Among 15 crystals that contain silver, we look for one whose density is 6.806 g/cm³, to within 0.400 g/cm³. Each candidate is calculated separately with PBEsol, using GPAW. For every candidate the mean atomic mass is known in advance, as listed below.

| candidate | mean atomic mass (u) |
|---|---|
| AlAgS2 (I-42d) | 49.74 |
| Zn4Ag2AuPt (Pmmm) | 108.66 |
| AgSn4 (P-6m2) | 116.54 |
| Cs2TaAgS4 (Fddd) | 85.36 |
| CrAgTeSe (R3m) | 91.61 |
| Al5CuAg4 (P-6m2) | 62.99 |
| Cu5AgSn6 (P-3m1) | 94.82 |
| ZnCuAgSiSe4 (I-4) | 72.60 |
| BaAg2Se2 (P-3m1) | 102.20 |
| AgRu (Cmmm) | 104.47 |
| TiAl5AgW2 (Fmm2) | 73.15 |
| AgI (rock salt) | 117.39 |
| TaAg (P4/nmm) | 144.41 |
| NiAgAu2Sn4 (P2/m) | 129.42 |
| AgPt (P-3m1) | 151.48 |

Among crystals that contain silver, a higher mean atomic mass has mostly gone together with a higher density in earlier results. This helps us decide which candidate to try next.

The first candidate is ZnCuAgSiSe4, and its density comes out as 5.433 g/cm³.

We are below the target, and a crystal with a higher mean atomic mass comes next: Cs2TaAgS4, at 85.36 u. Its result is 4.496 g/cm³.

The result for Cs2TaAgS4 moved away from the target, against the rule of thumb, so the mean atomic mass is not all that counts. We continue the search. We are below the target, and a crystal with a higher mean atomic mass comes next: BaAg2Se2, at 102.20 u. Its result is 6.647 g/cm³.

That matches the target of 6.806 g/cm³, so this is the crystal we wanted, and the search is complete after three runs.